**Selecting among crystals of space group F-43m by their band gaps**

Using VASP 6.6.1 at the PBE level, I search 10 crystals of space group F-43m for a band gap of 0.7 eV, with a tolerance of 0.1 eV, calculating one candidate at a time.

Earlier calculations give the mean nearest-neighbour distance for each candidate, as summarised below.

```
candidate	mean nearest-neighbour distance (Å)
V4GaS8	2.304
AlNiCu2	2.506
KLaMgWO6	2.120
Cd2SeS	2.605
TlClO4	1.768
Mn4AlCuSe8	2.459
Be4TeO7	1.666
MgTiTlAg	2.944
KNbCdWO6	2.146
Sc4ZnCdO8	2.104
```

I guide the selection by a trend seen in earlier results for crystals of space group F-43m: a larger mean nearest-neighbour distance mostly comes with a smaller band gap.

A first calculation for Be4TeO7 yields 1.3 eV. The result exceeds the target. I therefore choose TlClO4, whose mean nearest-neighbour distance is larger at 1.768 Å, and obtain 4.6 eV. Against expectation, TlClO4 moves the result away from the target. The mean nearest-neighbour distance clearly does not tell the whole story. Since the value is too high, the next candidate should have a larger mean nearest-neighbour distance. I take Cd2SeS (2.605 Å), which yields 0.7 eV. This crystal is the one sought, as its value is close enough to 0.7 eV to meet the tolerance.